For InH2F (P4/mmm), the aim is to locate the strain along [001] under uniaxial stress at which the mean nearest-neighbour distance equals 1.9593 Å within 0.0007 Å. The runs below were done with PET-OMat-S in UPET. For this question the available runs cover -1.5, -0.75, 0, +0.75 and +1.5 % only.

Starting at 0 %, the calculation gives 1.9625 Å.

The value so far is too high, and since stretching a crystal usually moves its atoms apart, the next setting to try is -0.75 %, which gives 1.9591 Å. This result lies within the tolerance, and the search ends.